We are given 10 crystals with the Heusler structure and wish to find one whose elastic constant C44 lies within 3.0 GPa of 71.5 GPa. The elastic constant C44 is computed for a single candidate at a time, with r2SCAN in the unnamed plane-wave code. From earlier calculations, the mean nearest-neighbour distance of each candidate is already known, as listed below.

```
candidate  mean nearest-neighbour distance (Å)
Al2CoRu                                  2.520
Ti2VPt                                   2.702
AlRu2W                                   2.637
MnGaCo2                                  2.458
Al2CoAg                                  2.604
FeRu2Sn                                  2.678
Mg2ZnAg                                  2.843
Ni2AgSn                                  2.651
MnGaNi2                                  2.498
ZnNi2Ge                                  2.484
```

For crystals with the Heusler structure, earlier results indicate that the elastic constant C44 is mostly lower where the mean nearest-neighbour distance is larger. We let this steer the search.

For the first candidate, Al2CoRu, we obtain an elastic constant C44 of 136.6 GPa. That is too high, so we turn to a crystal with a larger mean nearest-neighbour distance: Ti2VPt, whose mean nearest-neighbour distance is 2.702 Å. It gives 69.9 GPa. That matches the target of 71.5 GPa, so this crystal is the one sought.